This example asks at which biaxial strain in the (001) plane the mean nearest-neighbour distance of ZnHg3TeSe2S (Pm) equals 2.5541 Å, to within 0.0020 Å. We answer it by calculations in Quantum ESPRESSO 7.5 with PBEsol. Calculations are available only at the following settings: -2, -1, 0, +1 and +2 %.

Our starting point is -1 %, which gives 2.5372 Å. The value so far is too low. Since stretching a crystal usually moves its atoms apart, the next setting should lie on the side this indicates, so we try 0 %. It gives 2.5471 Å.

A straight line through the last two runs reaches the target at about +0.7 %. The nearest available setting is +1 %, which gives 2.5549 Å. The result lies within the tolerance, so no further runs are needed.